We sought which of 11 films with (11-20) faces has an electron affinity of 2.43 eV, within 0.09 eV, calculating the electron affinity one candidate at a time with r2SCAN in VASP. Structural relaxation preceded these calculations and was done with PBE.

The following table collects the band gaps of the candidates, which are known from earlier calculations.

| candidate | crystal structure | film | band gap (eV) |
|---|---|---|---|
| Ge2SnTeSe2(11-20) | P3m1 | 6.2 Å | 0.8 |
| AlIn4As3P2(11-20) | R3m | 4.2 Å | 2.1 |
| RbLaO2(11-20) | R-3m | 7.5 Å | 2.6 |
| BaMg2P2(11-20) | P-3m1 | 13.2 Å | 1.7 |
| LiAlO2(11-20) | R-3m | 4.2 Å | 3.1 |
| TaSiC2(11-20) | R3m | 6.4 Å | 0.3 |
| Al4InSb5(11-20) | R3m | 6.7 Å | 0.3 |
| Si2Ge(11-20) | P3m1 | 7.9 Å, H-capped | 1.5 |
| GaIn2SbP2(11-20) | P3m1 | 4.3 Å | 1.8 |
| In2AsP(11-20) | R3m | 6.4 Å | 0.9 |
| AlB2P3(11-20) | P3m1 | 8.5 Å | 0.7 |

In earlier results for films with (11-20) faces, crystals with a larger band gap mostly had a smaller electron affinity, which guides the selection here.

Calculated first, Si2Ge(11-20) has an electron affinity of 3.34 eV. With the result above the target, we turned to AlIn4As3P2(11-20), whose band gap of 2.1 eV is larger, and found 3.53 eV. Contrary to the rule of thumb, the result for AlIn4As3P2(11-20) moved away from the target, which shows that the band gap alone does not determine the outcome. Being too high, this led us to a candidate with a larger band gap, namely LiAlO2(11-20) (3.1 eV), for which the calculation gives 2.43 eV. The search therefore ends with this crystal, which is the one that was sought.